Our task is to find, among 12 films with (11-20) faces, a crystal whose surface energy is 2.85 J/m², within 0.10 J/m². Each candidate is calculated in turn with PET-MAD-S 1.6, using UPET. Below is the mean nearest-neighbour distance of each candidate, taken from earlier calculations.

| candidate | crystal structure | film | mean nearest-neighbour distance (Å) |
|---|---|---|---|
| Cd2AsBr(11-20) | P3m1 | 6.7 Å | 2.587 |
| ZnS(11-20) | R3m | 9.6 Å | 2.283 |
| Al2Ga3Sb3As2(11-20) | R3m | 6.4 Å | 2.534 |
| Cd3HgTe3Se(11-20) | R3m | 4.5 Å | 2.701 |
| Mg4AlSb(11-20) | R-3m | 7.0 Å | 2.788 |
| MoC(11-20) | WC type | 5.8 Å | 2.072 |
| InAuTe2(11-20) | P3m1 | 4.5 Å | 2.679 |
| ZnCd3Se4(11-20) | P3m1 | 4.2 Å | 2.503 |
| InBSb2(11-20) | P3m1 | 8.1 Å | 2.407 |
| TaC(11-20) | WC type | 10.6 Å | 2.175 |
| CdSnTeSe(11-20) | R3m | 6.5 Å | 2.732 |
| MgZnTe2(11-20) | P3m1 | 4.4 Å | 2.616 |

Earlier results for films with (11-20) faces show that those with a larger mean nearest-neighbour distance mostly have a lower surface energy. We use this to guide the choice. The search opens with MgZnTe2(11-20). Its surface energy is 0.28 J/m². Since we are below the target, we choose a crystal with a smaller mean nearest-neighbour distance. MoC(11-20), at 2.072 Å, gives 3.44 J/m². Joining the last two results by a straight line, we expect the target at a mean nearest-neighbour distance near 2.174 Å. The closest remaining candidate is TaC(11-20) (2.175 Å), which gives 2.79 J/m². The search is finished, since this crystal comes close enough to 2.85 J/m². It took three runs.